Workflow record: density of Sr3CrN3 (P6_3/m) controlled by pressure

At which pressure would the density of Sr3CrN3 (P6_3/m) come to 4.43 g/cm³, within 0.03 g/cm³? This was determined by PBE calculations in VASP 6.6.1. The workflow allowed runs at 0, 2.5, 5 and 10 GPa and at no other settings.

Starting at 0 GPa, the calculated value was 4.25 g/cm³.

At this point the result was too low. It is known that pressure raises the density. The search therefore moved to 5 GPa, which gave 4.61 g/cm³.

From the last two runs, a linear estimate placed the target near 2.5 GPa. The nearest available setting, 2.5 GPa, gave 4.45 g/cm³.

The tolerance was met at this point, and the search ended.